The question is which biaxial strain in the (001) plane brings the minimum direct gap of CsCaF3 (cubic perovskite) to 10.01 eV, within 0.02 eV. Calculations with PBE0@PBE in GPAW answer it. Before these calculations, each structure was relaxed with PBEsol. The set of possible settings is limited to -2, -1, 0, +1 and +2 %.

The first run, at +1 %, gives 10.11 eV. That is too high. The direction is not yet clear, so a second run follows at -1 %. It gives 10.31 eV. Fitting a straight line to the last two points puts the target at about +2.0 %. The run at +2 %, the nearest option, gives 10.01 eV. This is within the tolerance. The search ends.